**A set Debye temperature sought among crystals that contain titanium**

Aim of this series: pick out, from 15 crystals that contain titanium, a crystal with a Debye temperature of 601 K within 20 K, calculating one candidate at a time with PET-OMAD-S in UPET.

Candidates, with their mean atomic mass already known:

```
candidate              mean atomic mass (u)
HfTi7S8 (P-6m2)                        48.1
Hf2Ti3VN6 (Cm)                         53.0
Sc3TiRu4 (Im-3m)                       73.4
Hf3Ti2Si3 (P6_3/mcm)                   89.4
TiSn3TeSe3S4 (Cm)                      74.7
ZrTiGe2 (P-6m2)                        71.1
TiTaAlW (F-43m)                       109.9
TiTaCN (P3m1)                          63.7
Ti2CuRu (P4/mmm)                       65.1
HfTi2V3N6 (C2/m)                       42.6
TiP (rock salt)                        39.4
Ti2TaNbSi4 (Pmmm)                      60.2
TiNiSn (half-Heusler)                  75.1
Ba2TiNbO6 (Fm-3m)                      51.1
Ti2WCN2 (Imm2)                         53.3
```

Guide for the choice: in earlier results for crystals that contain titanium, those with a higher mean atomic mass mostly had a lower Debye temperature.

First candidate: Ba2TiNbO6. Its Debye temperature came out as 559 K. Too low, so a crystal with a lower mean atomic mass was taken next: HfTi2V3N6 (mean atomic mass 42.6 u). It gave 689 K. From a straight line through the last two points, the target lay at a mean atomic mass of about 48.4 u. HfTi7S8, at 48.1 u, was the closest match left, and it gave 594 K. That matched the target of 601 K within the tolerance, and the search among crystals stopped here.